### Comparing crystals that contain oxygen against a target Young's modulus

The question is which of 8 crystals that contain oxygen has a Young's modulus of 258 GPa, within 8 GPa. To answer it, the Young's modulus is calculated with PBEsol in SIESTA 5.4.2, one candidate after the other. Below, the formation energy of each candidate is given as found in earlier calculations.

| candidate | formation energy (eV/atom) |
|---|---|
| NiO (rock salt) | -0.59 |
| SrCaO2 (P4/nmm) | -3.04 |
| Zr2NbO6 (P-3m1) | -3.30 |
| CdPdO2 (Pmna) | -0.81 |
| ZnCoSeO (P3m1) | -0.37 |
| Na6Se2ClO8F (Fm-3m) | -1.48 |
| Ba2TaRuO6 (Fm-3m) | -2.73 |
| SrZrO3 (P4/mbm) | -3.51 |

For crystals that contain oxygen, earlier results suggest that the formation energy and the Young's modulus tend to move in opposite directions. Candidates with a higher formation energy are therefore expected to have a lower Young's modulus. The first candidate is NiO, and its Young's modulus comes out as 133 GPa. Since the value is too low, we turn to Ba2TaRuO6, with a lower formation energy of -2.73 eV/atom. The result is 260 GPa. With this result, the search has found its crystal after two runs.